Screening films that contain arsenic for a chosen value of the electron affinity

Which of 13 films that contain arsenic has an electron affinity of 4.730 eV, to within 0.060 eV? We calculate the electron affinity with PBEsol in the unnamed plane-wave code, one candidate at a time.

We already have the mean nearest-neighbour distance for each candidate from previous calculations:

```json
[
  {"candidate": "SrMg2As2(11-20)", "crystal structure": "P-3m1", "film": "8.8 Å", "mean nearest-neighbour distance (Å)": 2.71},
  {"candidate": "GaAs(11-20)", "crystal structure": "wurtzite", "film": "6.0 Å", "mean nearest-neighbour distance (Å)": 2.43},
  {"candidate": "AlAs(110)", "crystal structure": "–", "film": "14 Å, As at the surface", "mean nearest-neighbour distance (Å)": 2.44},
  {"candidate": "Al2Ga3As5(11-20)", "crystal structure": "R3m", "film": "6.0 Å", "mean nearest-neighbour distance (Å)": 2.44},
  {"candidate": "Al3SbAsP(010)", "crystal structure": "Cm", "film": "8.2 Å", "mean nearest-neighbour distance (Å)": 2.41},
  {"candidate": "Ga2InSb2As(11-20)", "crystal structure": "P3m1", "film": "8.6 Å", "mean nearest-neighbour distance (Å)": 2.58},
  {"candidate": "Cs4CdAsP(11-20)", "crystal structure": "R3m", "film": "6.2 Å", "mean nearest-neighbour distance (Å)": 3.02},
  {"candidate": "FeAsSe(010)", "crystal structure": "P2_1/c", "film": "5.8 Å", "mean nearest-neighbour distance (Å)": 2.27},
  {"candidate": "AlGaInAs3(10-10)", "crystal structure": "P6_3mc", "film": "3.5 Å", "mean nearest-neighbour distance (Å)": 2.44},
  {"candidate": "In5Sb2AsP2(11-20)", "crystal structure": "R3m", "film": "6.5 Å", "mean nearest-neighbour distance (Å)": 2.62},
  {"candidate": "GaInAs2(11-20)", "crystal structure": "P3m1", "film": "10.3 Å", "mean nearest-neighbour distance (Å)": 2.49},
  {"candidate": "GaIn3AsN3(11-20)", "crystal structure": "P3m1", "film": "5.4 Å", "mean nearest-neighbour distance (Å)": 2.11},
  {"candidate": "Cd2Ge2As3P(110)", "crystal structure": "–", "film": "8 Å, P at the surface", "mean nearest-neighbour distance (Å)": 2.42}
]
```

Among films that contain arsenic, a larger mean nearest-neighbour distance has mostly gone together with a smaller electron affinity in earlier results, and we use this to choose. The search begins with FeAsSe(010), which gives 4.650 eV. To bring the value up, we pick GaIn3AsN3(11-20), whose mean nearest-neighbour distance of 2.11 Å is smaller. This yields 4.704 eV. Since the result lies within the tolerance, this is the crystal sought and no further candidates need checking.